We want the lattice parameter b of SiGe (Imm2) to come to 9.3699 Å, within 0.1000 Å, and ask which share of Ge replaced by C achieves this. The answer comes from PBEsol calculations in GPAW 26.7.0. We can carry out runs at 0, 16.7, 66.7, 83.3 and 100 % and at no other settings.

Starting at 66.7 %, we find 10.4693 Å.

This is too high, and a single run does not tell us which way to go. A second run at 83.3 % gives 9.7641 Å.

A straight line through the last two runs reaches the target at about 93 %. The nearest setting available is 100 %, which gives 9.3539 Å.

This meets the tolerance, and no further runs are needed.

The table below lists all runs described above, in the order in which they were carried out.

```json
[
  {"share replaced (%)": 66.7, "b (Å)": 10.4693},
  {"share replaced (%)": 83.3, "b (Å)": 9.7641},
  {"share replaced (%)": 100, "b (Å)": 9.3539}
]
```